Among 9 crystals of space group R3m that contain tungsten, which one has a volume per atom of 12.27 Å³, to within 0.30 Å³? Candidates are calculated one after the other with SevenNet-0 in SevenNet 0.13.0.

The table below gives the known mean atomic mass of every candidate.

```
candidate	mean atomic mass (u)
AlRu8W3	116
ZrHfWMo3	124
HfVWC2	87
VWCN	65
ZrTiW3C5	75
ZrHfW3Mo	153
TaWCN	98
CrWCN	65
Ti2TaCo8W	78
```

Previous calculations on crystals of space group R3m that contain tungsten show a tendency for the volume per atom to be larger when the mean atomic mass is higher. This tendency informs the choice of the next candidate.

1. For VWCN, the first crystal considered, the calculation gives 9.77 Å³.
2. This is too low, so a crystal with a higher mean atomic mass is chosen next: HfVWC2, with a mean atomic mass of 87 u. It gives 12.24 Å³.

With this result the search is complete after two runs. The crystal matches 12.27 Å³ within the tolerance.